Calculations with SevenNet-0 in SevenNet 0.13.0 were made, one candidate at a time, to find which of 8 crystals that contain magnesium reached a maximum zone-centre phonon frequency without LO shift of 704.5 cm⁻¹, within 20.0 cm⁻¹.

Earlier calculations had provided the bulk modulus for every candidate. These values are given in the following table.

```
candidate	structure	bulk modulus (GPa)
Mg2HfSiO6	R3	154.90
CaMg2CdSe4	Cm	41.35
Mg4ZnO5	R-3m	141.91
MgHfO3	Cmce	118.25
MgZn2CdS4	Cm	59.72
MgScB4	Pmmm	136.52
MgGeN2	P2_1/c	129.04
Mg2Hg3SeS4	R3m	46.57
```

Among crystals that contain magnesium, earlier results had shown that a higher bulk modulus was mostly accompanied by a higher maximum zone-centre phonon frequency without LO shift. I used this to choose the next candidate.

The first candidate was Mg4ZnO5, whose maximum zone-centre phonon frequency without LO shift came out as 590.0 cm⁻¹. To bring the value up, the search moved to a higher bulk modulus: Mg2HfSiO6, with 154.90 GPa, gave 691.4 cm⁻¹. The calculation for Mg2HfSiO6 gave 691.4 cm⁻¹, which met the target of 704.5 cm⁻¹ after two runs.